### Finding the pressure at which InCuO (Cmme) reaches a given lattice parameter b

Problem: find the pressure for which the lattice parameter b of InCuO (Cmme) equals 8.747 Å within a tolerance of 0.020 Å. Calculations use PBEsol in VASP. Consider only 0, 2.5, 5 and 7.5 GPa, since runs at any other setting are not possible here.

Start with 7.5 GPa. The result is 8.841 Å. At the outermost setting the value is too high. The remaining candidates all lie on one side, and the next is 5 GPa. This run gives 8.832 Å. The last step went the right way but not far enough. The next run is at 2.5 GPa, further on, and gives 8.745 Å. The value is accepted. In total, three runs were made. Interpolated between the runs, the setting for exactly 8.747 Å is about 2.56 GPa.

All runs are tabulated below in the order performed.

| pressure (GPa) | b (Å) |
|---|---|
| 7.5 | 8.841 |
| 5 | 8.832 |
| 2.5 | 8.745 |